We search 12 crystals of two elements for a Young's modulus of 191.0 GPa, within 10.0 GPa, with one PET-OMat-S calculation in UPET per candidate. The volume per atom of each candidate, known from earlier calculations, is listed below.

```
candidate           volume per atom (Å³)
NiW2 (I4/mmm)                       14.6
InSb (wurtzite)                     36.5
Li3P (P6_3/mmc)                     14.6
Cu3Pd (Cu3Au type)                  12.8
Pd3Ir2 (Immm)                       14.9
Au7W (Fm-3m)                        17.7
Nb2N3 (P-3m1)                       10.7
Co7Pt (Fm-3m)                       11.6
Si9Sn (R3m)                         21.7
IrSn (P6/mmm)                       20.5
SiC (I2_12_12_1)                    11.2
TiN (WC type)                        9.9
```

Since earlier results for crystals of two elements show that a larger volume per atom mostly goes with a lower Young's modulus, the choice follows this trend.

Au7W comes first and gives 49.7 GPa.

The value falls short of the target, so TiN, with a smaller volume per atom of 9.9 Å³, comes next and gives 424.3 GPa.

A linear estimate from the last two results places the target at a volume per atom of about 14.8 Å³. The closest remaining candidate is Pd3Ir2, at 14.9 Å³, which gives 232.6 GPa.

The search stopped without a match. A volume per atom between 14.9 Å³ and 17.7 Å³ would be expected from the results and the guiding rule, but no candidate left to try falls in that range. The value closest to it was 232.6 GPa, obtained for Pd3Ir2.